## Dependence of the mean nearest-neighbour distance of Ti3Co2Cu (P4/mmm) on the shear strain between [001] and [100]

The question is at which shear strain between [001] and [100] the mean nearest-neighbour distance of Ti3Co2Cu (P4/mmm) reaches 2.5461 Å, within 0.0010 Å. Calculations with PBEsol in Quantum ESPRESSO provide the answer. Calculations are available only at 0, +0.75, +1.5 and +2.25 %, so the search is confined to these settings.

Starting at 0 %, the calculation gives 2.5534 Å. With the first run placed at one end of the range of settings and its result too high, the remaining candidates all lay on one side, and the following run, at +0.75 %, gave 2.5461 Å. This lies within the tolerance, and the search ended there.